Biaxial strain in the (111) plane and the minimum direct gap of CsI (rock salt)

Question: at which biaxial strain in the (111) plane does the minimum direct gap of CsI (rock salt) reach 4.907 eV, within 0.006 eV? Calculations with HSE06@PBE in GPAW answer it. The crystal structures were relaxed beforehand with a different method, PBEsol. The calculations can be done at 0, +1, +2 and +3 % and at no other setting.

Start at +2 %. Result: 4.871 eV. A second run is needed to find the direction, since the value is too low. At +1 % it gives 4.909 eV. The tolerance is met. The search stops here. Interpolation between the runs puts exactly 4.907 eV at about +1.05 %.